The effective electron mass of Cs2In2Br3F3 (R3m) is to reach 0.68 mₑ within 0.01 mₑ. The biaxial strain in the (0001) plane needed is found by calculations with LDA in Quantum ESPRESSO 7.5. Runs are possible only at 0, +1.2, +2.4 and +3.6 %.

The first run, at +1.2 %, gives 0.63 mₑ.

Too low. One run does not show which way to go, so a second run at 0 %: 0.59 mₑ.

A straight line through the last two results points to about +2.7 %. The nearest setting, +2.4 %, gives 0.65 mₑ.

The last two runs, joined by a straight line, put the target near +3.6 %. At +3.6 %, the closest setting available: 0.68 mₑ.

The search is complete after four runs, as this result lies within tolerance.